Which of 13 crystals that contain germanium has a minimum direct gap of 0.70 eV, within 0.10 eV? To find out, the minimum direct gap is calculated with PBEsol in Quantum ESPRESSO for one candidate at a time. As a starting point, earlier calculations supply the formation energy of each candidate, summarised below.

```
candidate        structure  formation energy (eV/atom)
MgGeO3                Pnma                      −2.135
Si5Ge9                 R3m                       0.016
Li4GeO4               Cmcm                      −2.050
SiGe9                I-4m2                       0.010
Ge2SiN4              I-42d                      −0.492
Cs2Ge2Br3Cl3         P-4m2                      −1.336
Ge2SnN4                 Pm                      −0.014
Mg2GeSe2O2              Cm                      −1.431
RuGe           zinc blende                       0.626
CaCu2GeSe2S2            C2                      −0.686
BaGe2SnO7             Imma                      −1.846
SiGeS2O2                C2                      −1.328
TiNiGe        half-Heusler                      −0.739
```

The search is guided by a trend seen in earlier results for crystals that contain germanium, namely that those with a higher formation energy mostly have a smaller minimum direct gap. Our first calculation is for Cs2Ge2Br3Cl3, and the result is 0.45 eV. We are below the target, so a crystal with a lower formation energy comes next. For Mg2GeSe2O2, with −1.431 eV/atom, the value is 0.70 eV. With this value inside the tolerance, the search is complete after two runs, and this crystal is the one sought.